Target: a Debye temperature of 163.20 K, within 10.00 K, from a pool of 9 crystals that contain tellurium. Each run covers one candidate, using MACE-MPA-0 in MACE.

Earlier calculations give the mean nearest-neighbour distance of each candidate, listed below.

| candidate | mean nearest-neighbour distance (Å) |
|---|---|
| TiZnCu2Te4 (Aem2) | 2.60 |
| NaTe2O6 (Fd-3m) | 2.13 |
| Zn3TeO6 (R3) | 1.99 |
| AlAgPbTe4 (I-4) | 2.72 |
| WMoTe2O12 (P4/mmm) | 1.92 |
| AlAgTe2 (R3m) | 2.66 |
| Bi2TeO6 (R-3) | 2.05 |
| LaYCu2Te2O2 (P4mm) | 2.49 |
| Sr5TeSe4 (I4/m) | 3.13 |

Guiding the search is a trend seen earlier in crystals that contain tellurium, whose members with a larger mean nearest-neighbour distance mostly show a lower Debye temperature.

For Bi2TeO6, the first candidate, the result is 180.29 K.

Above target, so we choose a larger mean nearest-neighbour distance. NaTe2O6 (2.13 Å) gives 445.99 K.

Contrary to the rule of thumb, NaTe2O6 moved further from the target. Mean nearest-neighbour distance alone does not decide the outcome, and we carry on. With the result too high, we turn to AlAgPbTe4, which has a larger mean nearest-neighbour distance (2.72 Å). Result: 110.15 K.

A linear estimate based on the last two results gives a mean nearest-neighbour distance of about 2.63 Å. Of the remaining crystals, TiZnCu2Te4 is closest at 2.60 Å, and its result is 158.80 K.

The search is therefore over: this crystal meets 163.20 K.